**Finding a crystal with a chosen elastic constant C11 among crystals of space group P3m1**

We look for an elastic constant C11 of 134.7 GPa, within 10.0 GPa, among 11 crystals of space group P3m1. The candidates are calculated one after the other with MACE-MPA-0, run in MACE. The mean nearest-neighbour distance of each candidate has been calculated before. These results are collected below.

| candidate | mean nearest-neighbour distance (Å) |
|---|---|
| KLaZnH6 | 1.99 |
| Be2CdHgS4 | 2.23 |
| ZnHg3Se2S2 | 2.56 |
| Mg4Si3SnN8 | 1.85 |
| Al3Ga2BN6 | 1.83 |
| Al6AsP2N3 | 2.06 |
| Cr2WMoN4 | 2.10 |
| NiCuSn2 | 2.59 |
| ZnHgPbS3 | 2.51 |
| ZrCrMoN3 | 2.15 |
| ZnBe3Se2S2 | 2.18 |

For crystals of space group P3m1, earlier results suggest a pattern. Where the mean nearest-neighbour distance is larger, the elastic constant C11 is mostly lower. We let this guide the search. The first candidate is ZrCrMoN3, which gives 330.9 GPa. That is too high, so next we pick a crystal with a larger mean nearest-neighbour distance: ZnHg3Se2S2, at 2.56 Å. It gives 57.0 GPa. Following the straight line through the last two results leads to a mean nearest-neighbour distance near 2.44 Å. The best match left is ZnHgPbS3, at 2.51 Å. Its value is 54.5 GPa. This is a setback. ZnHgPbS3 lands further from the target, contrary to the rule of thumb, which shows that the mean nearest-neighbour distance is not the only factor. We keep searching. We are below the target, so the next crystal should have a smaller mean nearest-neighbour distance. Be2CdHgS4 fits, with 2.23 Å, and gives 80.8 GPa. Too low. To bring the value up, we move to a smaller mean nearest-neighbour distance. The next candidate is ZnBe3Se2S2 with 2.18 Å, and it gives 136.2 GPa. This crystal meets the target of 134.7 GPa. The search took five runs.